The aim is to find, among 8 crystals that contain magnesium, one with a minimum direct gap of 1.528 eV, within a tolerance of 0.100 eV. The calculations use PBE in VASP and are done one candidate at a time.

We already have the volume per atom of every candidate from earlier calculations. These values are:

```json
[
  {"candidate": "Mg3HgSe2S2", "structure": "Cm", "volume per atom (Å³)": 25.8},
  {"candidate": "Ca2MgCdO4", "structure": "P3m1", "volume per atom (Å³)": 15.4},
  {"candidate": "MgHfIn2O6", "structure": "P-6m2", "volume per atom (Å³)": 13.1},
  {"candidate": "MgAlGaO4", "structure": "Imma", "volume per atom (Å³)": 10.3},
  {"candidate": "MgCd5O6", "structure": "Cm", "volume per atom (Å³)": 16.2},
  {"candidate": "BaMgZrHfO6", "structure": "Pmmm", "volume per atom (Å³)": 14.3},
  {"candidate": "MgCd2SnO4", "structure": "Pmm2", "volume per atom (Å³)": 16.5},
  {"candidate": "Mg2SiO4", "structure": "P6_3mc", "volume per atom (Å³)": 10.9}
]
```

Among crystals that contain magnesium, a larger volume per atom has mostly gone with a smaller minimum direct gap in earlier results. We use this to pick the next candidate.

The search begins with MgAlGaO4, and the result is 3.748 eV. Since the result exceeds the target, the next choice is MgCd5O6, whose volume per atom of 16.2 Å³ is larger. It yields 0.168 eV. From a linear estimate based on the last two results, the target should lie at a volume per atom of roughly 14.0 Å³. We take BaMgZrHfO6, whose volume per atom of 14.3 Å³ is nearest, and get 1.942 eV. A linear estimate from the last two results points to a volume per atom of about 14.7 Å³. The closest candidate left is Ca2MgCdO4, at 15.4 Å³. It gives 1.561 eV. So this is the crystal that was looked for, and no further candidates need to be checked.